## Tuning the volume per atom of Al3In3Co2Au2 (Pm) by biaxial strain in the (001) plane

We looked for the biaxial strain in the (001) plane at which the volume per atom of Al3In3Co2Au2 (Pm) comes to 17.73 Å³, allowing a tolerance of 0.03 Å³. Each run used PBE in Quantum ESPRESSO. Bear in mind that we can only look at -2.4, -1.2, 0, +1.2 and +2.4 %, since those are the settings for which runs can be done here.

Starting from 0 %, the first result is 18.00 Å³. The value so far is too high. Since stretching a crystal usually gives it more volume, the next setting to try is -1.2 %, which gives 17.85 Å³. A straight-line estimate through the last two runs lands at about -2.2 %. Since -2.4 % is the nearest available setting, that was run next, giving 17.73 Å³. That meets the target within the tolerance, which ends the search after three runs.

The runs described in this entry are summarised below, in the order in which they were run.

| strain (%) | volume per atom (Å³) |
|---|---|
| 0 | 18.00 |
| -1.2 | 17.85 |
| -2.4 | 17.73 |